We sought, among 13 crystals of space group Cmcm, one with a mean nearest-neighbour distance of 2.22 Å, within 0.02 Å. The mean nearest-neighbour distance was calculated for one candidate at a time, using PBEsol in the unnamed code. The mean atomic mass of each candidate is already known and listed below.

| candidate | mean atomic mass (u) |
|---|---|
| Hf3N2O3 | 76 |
| Ca2AuN | 73 |
| NiCu2 | 62 |
| BaAsF | 77 |
| Ti2W | 93 |
| FeSO4 | 25 |
| NbP | 62 |
| Ti3N2O3 | 27 |
| Zr3N2O3 | 44 |
| CoRu | 80 |
| CeGdCuO4 | 61 |
| BaScIO2 | 68 |
| NbV2C | 52 |

For crystals of space group Cmcm, earlier results indicate that the mean nearest-neighbour distance is mostly larger where the mean atomic mass is higher. This served as a guide in the search. Starting with Ca2AuN, we obtain a mean nearest-neighbour distance of 2.49 Å. Next, NbV2C was chosen for its lower mean atomic mass of 52 u, since the previous value was too high. It yields 2.23 Å. The search among crystals stopped here, with the sought crystal identified after two runs.